CoNiPd2Ge4 (Pm): reaching a target density by varying the biaxial strain in the (001) plane

Question: at which biaxial strain in the (001) plane does the density of CoNiPd2Ge4 (Pm) reach 8.94 g/cm³, within 0.01 g/cm³? Calculations with PBEsol in GPAW answer it. Runs are available only at -1, 0, +1 and +2 %.

The search starts at +1 %. The result is 8.87 g/cm³.

So far the value is too low. The search moves to 0 % because stretching a crystal usually lowers its density. Result: 8.94 g/cm³.

That is close enough to 8.94 g/cm³. Search done after two runs.